# Screening crystals of four elements for a target minimum direct gap

PBEsol calculations in the unnamed plane-wave code, one candidate at a time, are used to find which of 11 crystals of four elements reaches a minimum direct gap of 1.19 eV within 0.10 eV. Previously calculated formation energies of the candidates are given below.

```json
[
  {"candidate": "Mg2ZnCd2S5", "structure": "Imm2", "formation energy (eV/atom)": -0.9824},
  {"candidate": "Al2Ga4As3P3", "structure": "P1", "formation energy (eV/atom)": -0.3992},
  {"candidate": "Ta2NbPO10", "structure": "Pmm2", "formation energy (eV/atom)": -2.4001},
  {"candidate": "AlGa2Sb2As", "structure": "C222_1", "formation energy (eV/atom)": -0.1894},
  {"candidate": "Sc2SiSnO7", "structure": "Cm", "formation energy (eV/atom)": -2.8312},
  {"candidate": "Ga3CuP2Se2", "structure": "P-4m2", "formation energy (eV/atom)": -0.4249},
  {"candidate": "AlInAsP", "structure": "Pmm2", "formation energy (eV/atom)": -0.3394},
  {"candidate": "AlGa2In3P6", "structure": "C2", "formation energy (eV/atom)": -0.3181},
  {"candidate": "SrCaMg4Sb4", "structure": "P2/m", "formation energy (eV/atom)": -0.7420},
  {"candidate": "Rb4NbGaF12", "structure": "P-3m1", "formation energy (eV/atom)": -2.9608},
  {"candidate": "AlIn5As3P3", "structure": "P3m1", "formation energy (eV/atom)": -0.2310}
]
```

Among crystals of four elements, a higher formation energy has mostly gone with a smaller minimum direct gap in earlier results, and this guides the search. The calculation begins with Sc2SiSnO7 and yields 4.10 eV. Since the value lies above the target, we turn to AlGa2In3P6, whose formation energy is higher at -0.3181 eV/atom. It gives 1.17 eV. With this result, the crystal matching 1.19 eV is found.